Finding the strain along [100] under uniaxial stress that gives AlBP2 (P-4m2) a set bulk modulus

We want the strain along [100] under uniaxial stress at which the bulk modulus of AlBP2 (P-4m2) reaches 110 GPa, within 1 GPa. PBEsol calculations in Quantum ESPRESSO answer this. We can run the calculation only at -2, -1, 0, +1 and +2 %.

We start at 0 %. The result is 116 GPa.
The value is too high. One run does not show which way to go, so we try +2 %. It gives 110 GPa.
This is close enough. We end the search here.